# A crystal with a chosen minimum direct gap, picked from crystals that contain gallium

This entry searches 12 crystals that contain gallium for one with a minimum direct gap of 0.458 eV, within 0.080 eV. Candidates are calculated one by one with MS2 in VASP. Geometries were not relaxed here. They were taken from a relaxation with PBE.

Candidates and their known mean atomic mass:

\begin{tabular}{lrr}
\hline
candidate & structure & mean atomic mass (u) \\
\hline
Ga7AsP6 & R3m & 53.49 \\
GaInN2 & Cm & 53.14 \\
Al7GaN8 & P3m1 & 23.17 \\
Ga3InN4 & Pm & 47.50 \\
ScGaInN3 & P3m1 & 45.25 \\
Ga3In2As3P2 & Imm2 & 72.55 \\
Al2Ga3Sb2As3 & I-4m2 & 73.14 \\
Mg2AlGaIn2O8 & Pm & 35.92 \\
HfGaN2F & P-6m2 & 59.05 \\
Al3Ga5N8 & P3m1 & 33.85 \\
Al2GaInO6 & Cm & 33.45 \\
AlGaIn2P4 & P3m1 & 56.28 \\
\hline
\end{tabular}

For crystals that contain gallium, earlier results indicate that the minimum direct gap is mostly smaller where the mean atomic mass is higher. The search uses this to decide which candidate to try.

Starting with Ga7AsP6 gives a minimum direct gap of 1.611 eV. The result is above the target. Ga3In2As3P2 has a higher mean atomic mass (72.55 u) and is tried next. It gives 0.482 eV. This is the crystal searched for. The search ends.